Task: find which of 11 crystals that contain silicon has a transverse speed of sound of 2.48 km/s within 0.10 km/s, calculating the transverse speed of sound with PBEsol in the unnamed plane-wave code for one candidate at a time.

Known volumes per atom of the candidates, from earlier calculations:

```
candidate    structure  volume per atom (Å³)
Zr3Ti3SiGe2      P-62m                 17.49
Pd5PtSi3          Amm2                 13.98
NbWSi4            C2/m                 13.89
ThSi2         I4_1/amd                 19.98
MoSi2           P6_222                 13.22
BaAuSi2Ge         I4mm                 20.78
Hf3TaSiGe         Aem2                 17.76
SiC3N4              Pm                  7.42
ZnGa2SiAs4       I-42m                 21.97
W2Si3Ge           Amm2                 13.74
Nb4AlSiN2        P-6m2                 13.49
```

For crystals that contain silicon, earlier results link a larger volume per atom mostly to a lower transverse speed of sound. The next candidate is picked accordingly.

Nb4AlSiN2 comes first and yields 3.69 km/s.

Too high, hence Hf3TaSiGe, with volume per atom 17.76 Å³, which is larger. It gives 2.95 km/s.

By a straight line through the last two results, the target lies at a volume per atom of about 20.47 Å³, so BaAuSi2Ge (20.78 Å³) is next: 2.46 km/s.

So this crystal is the one sought.